**Finding a crystal with the right mean nearest-neighbour distance among crystals of space group F-43m**

Which of 16 crystals of space group F-43m has a mean nearest-neighbour distance of 2.32 Å, within 0.03 Å? We calculate the mean nearest-neighbour distance with MACE-MPA-0 in MACE 0.3.16, one candidate at a time.

Before starting, it helps to list what we already know: the mean atomic mass of every candidate.

| candidate | mean atomic mass (u) |
|---|---|
| CuSO4 | 27 |
| Al4CoCuO8 | 26 |
| AlMo4S8 | 51 |
| CrFeCoSi | 49 |
| BaNaCeBiO6 | 61 |
| ZnIn4CuO8 | 51 |
| GaAlSb2 | 85 |
| BaSiSO6 | 33 |
| Sc2AgSn | 79 |
| TiAgRhRu | 90 |
| Ta4GaTe4Se4 | 125 |
| NbCo4W | 85 |
| BaLaPbPO6 | 61 |
| Si8Ge7C | 47 |
| TaNbCo4 | 85 |
| TiNiWMo | 97 |

When we look at earlier results for crystals of space group F-43m, a higher mean atomic mass tends to go with a larger mean nearest-neighbour distance. That gives us a sensible way to choose. Our first calculation is for GaAlSb2, with a result of 2.69 Å. Too high. The next candidate should have a lower mean atomic mass, so we take BaNaCeBiO6, at 61 u, and get 2.33 Å. This is within the tolerance of the target, so this crystal is the one we were looking for.